Among 9 crystals with the cubic perovskite structure, one with a density of states near the Fermi level of 0.265 states/eV per atom, within 0.003 states/eV per atom, was sought by calculating candidates in sequence with Quantum ESPRESSO and LDA.

I list below the mean nearest-neighbour distance of the candidates, as known from earlier calculations.

| candidate | mean nearest-neighbour distance (Å) |
|---|---|
| YCuO3 | 2.0011 |
| LiPbH3 | 1.9976 |
| BaNbO3 | 2.1922 |
| CaFeO3 | 1.9871 |
| LaCuO3 | 2.0492 |
| BaFeO3 | 2.0883 |
| BaTiS3 | 2.5542 |
| KNbSe3 | 2.7094 |
| SrFeO3 | 2.0284 |

The choice was guided by earlier results for crystals with the cubic perovskite structure, in which a larger mean nearest-neighbour distance mostly came with a higher density of states near the Fermi level.

A first calculation for CaFeO3 gave 0.243 states/eV per atom. With the result too low, a larger mean nearest-neighbour distance was called for, and LaCuO3 (2.0492 Å) came next, giving 0.216 states/eV per atom. Contrary to the rule, LaCuO3 took the value further from the target, which shows that the mean nearest-neighbour distance alone does not decide. To bring the value up, I chose BaNbO3, whose mean nearest-neighbour distance is larger at 2.1922 Å. Its result was 0.238 states/eV per atom. This is too low, so I turned to a crystal with a larger mean nearest-neighbour distance: BaTiS3, whose mean nearest-neighbour distance is 2.5542 Å. It gave 0.263 states/eV per atom. That places the crystal within the tolerance, and the search among the candidates ended there.